## Finding the biaxial strain in the (001) plane at which Mg2SiO4 (spinel) has a given density

Exercise: at which biaxial strain in the (001) plane does the density of Mg2SiO4 (spinel) reach 3.507 g/cm³, within 0.008 g/cm³? We answer this with calculations using rigid-ion Morse in LAMMPS. The runs can be done at -3, -2, -1 and 0 %. No other settings are possible.

At 0 %, the first calculation gives 3.448 g/cm³. We have a value that is too low. It is known that stretching a crystal usually lowers its density. This points to -2 % as the next setting. That run gives 3.529 g/cm³. The last two runs define a straight line. On it, the target lies at roughly -1.5 %. The closest setting we can use is -1 %, which gives 3.489 g/cm³. Compare the neighbouring settings -2 % and -1 %. One result lies above 3.507 g/cm³ and one below. Neither is within the tolerance, so no setting fits. The nearer result belongs to -1 %: 3.489 g/cm³. A straight line between them meets the target at about -1.5 %.